ZnS (zinc blende): adjusting the biaxial strain in the (001) plane to match a given density

Let us find the biaxial strain in the (001) plane at which ZnS (zinc blende) reaches a density of 4.128 g/cm³, to within 0.006 g/cm³. We try settings one at a time, calculating each with LAMMPS at the Stillinger-Weber level. Keep in mind that results can be obtained for -2, -1, 0, +1 and +2 % only, so those are the settings we can check.

Our first try is at +2 %, and it comes out at 4.036 g/cm³. So far the result is too low. Here it helps that stretching a crystal usually lowers its density. Following that, we move to +1 %, which gives 4.066 g/cm³. From the last two results, a straight line suggests about -1.1 %. So we try -1 %, the nearest available setting. The result is 4.126 g/cm³. This is within the tolerance, so the search ends here.